Here we search for the biaxial strain in the (10-10) plane that gives ZnS (P6_3mc) a strain normal to the plane of -1.481 %, within 0.200 %. Each run is a calculation with HSE06 in VASP. One practical point before we go on: calculations can be done only at -2, -1, +1 and +2 %.

Our first run is at -1 %. It gives 0.819 %. Our result is too high, so we need to move the setting. We know that a crystal that is stretched in a plane usually gets thinner across it. That points us to +1 %, which gives -0.757 %.

The linear estimate from the last two runs is about +1.9 %. The closest setting we can use is +2 %, which gives -1.560 %. This falls within the tolerance, so the search is finished.